Matching a target density within crystals of three elements

The search looks among 13 crystals of three elements for one with a density of 5.05 g/cm³, to within 0.40 g/cm³. Candidates are calculated one after the other with MS2 in VASP 6.6.1.

The table below gives the mean atomic mass of every candidate, which is known in advance.

| candidate | mean atomic mass (u) |
|---|---|
| HfPbO3 (P4mm) | 87 |
| GaBAs2 (P-4m2) | 58 |
| ZrCrN2 (P4/mmm) | 43 |
| SnSiO4 (P6_3mc) | 35 |
| Ta3NbC4 (Cmmm) | 85 |
| Mg2CdN2 (P-3m1) | 38 |
| Ca3GeN (Pm-3m) | 41 |
| TiRu2Mo (P4/mmm) | 86 |
| NbRu2Mo (P4/mmm) | 98 |
| CuAu2Sn (P4mm) | 144 |
| Nb4As2O (P-6m2) | 77 |
| V2RuRe (Heusler) | 97 |
| Sc3TlB (Pm-3m) | 70 |

Among crystals of three elements, a higher mean atomic mass has mostly gone with a higher density in earlier results, and the search uses this as a guide.

Starting with Ca3GeN, the density comes out at 3.15 g/cm³. That is too low, so a crystal with a higher mean atomic mass comes next: GaBAs2, whose mean atomic mass is 58 u. It gives 5.38 g/cm³. With this result the target is met, and the search among the crystals is complete.